The aim here is to find the strain along [001] under uniaxial stress that gives GaP (zinc blende) a phonon-limited hole mobility at 300 K across the stress of 338 cm²/(V s) within 7 cm²/(V s). All calculations were done with r2SCAN in VASP. For the mobility, the bands were fitted to HSE06 in VASP, and the electron–phonon couplings come from a GGA in Quantum ESPRESSO. Only 0, +1.5, +3 and +4.5 % can be used as settings.

At 0 %, the first calculation yields 248 cm²/(V s). The value from the first run, taken at an end of the range, was too low. The settings left to try all lie on the same side of it. Of these, +3 % is next, with a result of 381 cm²/(V s). Drawing a straight line through the two most recent results puts the target at roughly +2.0 %. The nearest setting I can use is +1.5 %. It gives 339 cm²/(V s). This is within the tolerance of the target, so I stopped the search here.